Goal: among 8 crystals of space group R3, one with a volume per atom of 10.6 Å³, within 0.1 Å³. I run N12 in VASP on the candidates one after the other.

Candidates with their mean atomic mass, known in advance:

```
candidate	mean atomic mass (u)
TiZn2GeO6	34.7
TiZn2SnO6	39.3
HfTiZn2O6	45.3
ZrTiZn2O6	36.6
Co3IrSi3Ge	65.7
Co3NiSi3Ge	49.0
TiZn2PbO6	48.2
Co3PdSi3Ge	55.0
```

Among crystals of space group R3, a higher mean atomic mass has mostly gone with a larger volume per atom in earlier results, so I let that guide the choice.

For Co3NiSi3Ge, the first candidate, the result is 11.1 Å³. Too high. I moved to TiZn2SnO6, whose mean atomic mass is lower (39.3 u), and got 10.6 Å³. That matches 10.6 Å³ within tolerance, so I have my crystal.